Finding the biaxial strain in the (0001) plane at which MgZnSeS (P3m1) has the desired Poisson's ratio

The question is at which biaxial strain in the (0001) plane the Poisson's ratio of MgZnSeS (P3m1) reaches 0.350, within 0.001. I answered it with PBEsol calculations in Quantum ESPRESSO 7.5. We can run the calculations at -1.5, -1, -0.5 and 0 % and at no other setting.

The first run, at 0 %, gives 0.342.

The first result, taken at the outermost setting, was under the target. The search can only move one way from there, so -0.5 % followed, giving 0.346.

A straight line through the last two runs reaches the target at about -1.00 %. The nearest available setting is -1 %, which gives 0.349.

That is within the tolerance, so the search stops here.